The goal is a volume per atom of 24.8 Å³ for Al2SbAs (P3m1), within 0.1 Å³. We vary the biaxial strain in the (0001) plane and calculate each setting with PBEsol in GPAW. Only -3, -2, -1 and 0 % are available as settings for the runs.

At -2 %, the first calculation yields 25.2 Å³.

With the value too high, we turn to -3 %, because stretching a crystal usually gives it more volume. This run gives 24.8 Å³.

The result falls within the tolerance, and we stop after two runs.